This search varies the strain along [100] under uniaxial stress for LaYAl2O6 (I-42m). The target is a transverse strain of 0.20 %, give or take 0.04 %. The calculations use PET-OMat-S in UPET 0.3.1. Calculations can be done for -1.6, -0.8, +0.8 and +1.6 % and for no other setting.

First run: at +1.6 %, the value is -0.35 %.

The value so far is too low. We know that a crystal that is stretched in one direction usually shrinks across it. This points to -0.8 % as the next setting. It gives 0.18 %. The result lies within the tolerance. No further runs are needed.